The aim is to find, among 9 crystals that contain zinc, one with a density of 4.79 g/cm³ (tolerance 0.06 g/cm³). Each candidate is calculated in turn with PET-OMat-S+D3(BJ) in UPET 0.3.1. The mean atomic mass of each candidate is already known:

```
candidate          mean atomic mass (u)
Zn3CdS4 (P3m1)                    54.60
ZnTe (P6_3mc)                     96.49
ZnCd3Te2SeS (Pm)                  96.11
ZnHgTeSe (P3m1)                  118.14
MgZnO2 (P-4m2)                    30.42
ZnS (P3m1)                        48.72
La2ZnP2Te (P-6m2)                 88.79
MgZn3O4 (P3m1)                    35.56
Zn2SeS (P3m1)                     60.45
```

Among crystals that contain zinc, a higher mean atomic mass has mostly gone with a higher density in earlier results, so the search uses that. Zn3CdS4 first: 4.36 g/cm³. Below target, so the next candidate has a higher mean atomic mass: Zn2SeS at 60.45 u. It gives 4.77 g/cm³. This crystal meets the target within the tolerance. Total: two runs.